At which share of K replaced by W does the mean nearest-neighbour distance of K (bcc) come to 4.49 Å, within 0.09 Å? This is determined here by calculations with PBEsol, carried out in VASP. Only the settings 0, 50, 75 and 100 % were available for the runs.

At 75 %, the first calculation gives a value of 2.82 Å. As the result is too low and the direction of change is not yet known, we try 0 % next and obtain 4.51 Å. After two runs, the target is reached: 0 % gives 4.51 Å, close enough to 4.49 Å. If one interpolates between the runs, 4.49 Å is obtained exactly at approximately 0.9 %.